Among 14 crystals that contain aluminium, we look for one with an effective hole mass of 1.17 mₑ within 0.07 mₑ. r2SCAN calculations in GPAW 26.7.0 handle one candidate after the other.

The following table lists the band gap for each candidate, taken from earlier calculations.

```
candidate      structure  band gap (eV)
Al3InAg4Te8           C2          1.284
AlIn2SbP2          I-4m2          0.832
Sr4Al3GaSi4H4       P3m1          0.677
LaAl2BiO6          I-42m          3.011
AlInHgTe2S2           C2          1.202
AlInO3               R3c          3.153
ScAlN2             P-4m2          2.581
AlInAg2Te4           I-4          1.055
YAl2GaN4           P-42m          2.303
ScAlTl2F8         I4/mmm          4.775
LuAlO3          P6_3/mmc          4.198
BaLaTiAlO6         F-43m          3.255
NaAlTe2            I-42d          2.865
AlGa2AsP2          I-4m2          1.825
```

The search draws on a trend from earlier results: crystals that contain aluminium with a larger band gap mostly have a larger effective hole mass.

NaAlTe2 comes first and gives an effective hole mass of 0.52 mₑ.

To raise the value, the next candidate is LuAlO3, with a larger band gap of 4.198 eV. It gives 1.21 mₑ.

This crystal reaches the target of 1.17 mₑ within the tolerance, and the search stops.